## Tuning the volume per atom of ZnCd3Te4 (P-43m) by varying the share of Te replaced by Se

The question was at which share of Te replaced by Se ZnCd3Te4 (P-43m) would have a volume per atom of 29.6 Å³, to within 0.3 Å³. Calculations with LDA in the unnamed code were used to answer it. Runs were possible only at the settings 0, 25, 50, 75 and 100 %, so the calculations were limited to these values.

The first setting tried was 0 %, and the result was 31.3 Å³.

The value from the first run was too high, and that run had been made at one end of the range of settings. This left only settings on one side, and of these 25 % was run next, giving 29.8 Å³.

As this was close enough to 29.6 Å³, the search was finished.